We search 11 crystals that contain sulfur for a formation energy of -1.272 eV/atom, allowing 0.050 eV/atom. One candidate at a time is calculated with SevenNet-l3i5 in SevenNet 0.13.0. Table: volume per atom for each candidate, taken from earlier calculations.

\begin{tabular}{lrr}
\hline
candidate & structure & volume per atom (Å³) \\
\hline
Hf3TiS8 & I-42m & 20.30 \\
Sn6TeSe2S3 & P4/mmm & 27.14 \\
ScTaPb2S6 & Fm-3m & 23.73 \\
Ca2Ir2SO5 & Cm & 12.66 \\
SrPbS2O6 & Pm & 15.23 \\
La4S3N2 & Pnnm & 24.07 \\
Be2Hg2SeS3 & P3m1 & 21.05 \\
Zn5Sn2SeS6 & R3m & 23.64 \\
SnPbTeS & R3m & 29.64 \\
AlGaIn2S6 & R3 & 20.50 \\
Cd2SeS & R-3m & 22.28 \\
\hline
\end{tabular}

Earlier results hold a useful trend for crystals that contain sulfur. Their formation energies mostly rise with their volumes per atom, so a larger volume per atom points to a higher formation energy, and this guides the choice.

The first candidate is SrPbS2O6, with a formation energy of -1.742 eV/atom.

Too low, so we move to a larger volume per atom. For Hf3TiS8, with 20.30 Å³, the result is -1.260 eV/atom.

Its value matches the target of -1.272 eV/atom within the tolerance, so this is the crystal we were looking for.